Target band gap for Mo2TeS3 (single layer), varying the share of S replaced by Se

Target: a band gap of 1.454 eV for Mo2TeS3 (single layer), within 0.006 eV, to be reached by adjusting the share of S replaced by Se. Runs use LAK in VASP. Geometries come from an earlier relaxation with r2SCAN. Runs are possible only at 0, 16.7, 66.7, 83.3 and 100 %.

The first run, at 16.7 %, gives 1.560 eV.

That is too high, and one run does not show which way to go, so a second run is made at 0 %. It gives 1.574 eV.

The last change moved away from the target, so 66.7 %, on the other side, is next and gives 1.496 eV.

The last step went the right way but not far enough, so the next run is at 100 %, further on. It gives 1.454 eV.

The search ends with this run, as the result lies within the tolerance.